This record covers a search among 12 crystals that contain calcium for a volume per atom of 24.498 Å³ within 0.800 Å³. The volume per atom of each candidate was calculated individually, using HSE06 in VASP.

The mean atomic mass was known for each candidate in advance:

```
candidate    structure  mean atomic mass (u)
Ca4H3F5          P-43m                    22
CaIn2O4         spinel                    48
CaSn3Se4         Pm-3m                    89
SrCa2SbN        P4/mmm                    61
CaMgPb2P4       P222_1                    75
Ca2Pb2BiSbS       I4mm                   122
Ca2MgSbN        P4/mmm                    48
BaCaScTaO6       F-43m                    50
SrCaO2            R-3m                    40
CaMg2AsP          P3m1                    39
Ca2AuAs        Heusler                    88
Ba2Ca2BiAsS       I4mm                    96
```

The candidates were ordered using a trend found in earlier results for crystals that contain calcium: those with a higher mean atomic mass mostly had a larger volume per atom.

A first calculation for Ca4H3F5 returned 13.567 Å³. To bring the value up, a higher mean atomic mass was needed. SrCa2SbN, at 61 u, was calculated and returned 24.626 Å³. This crystal matched the requirement, and the search ended after two runs.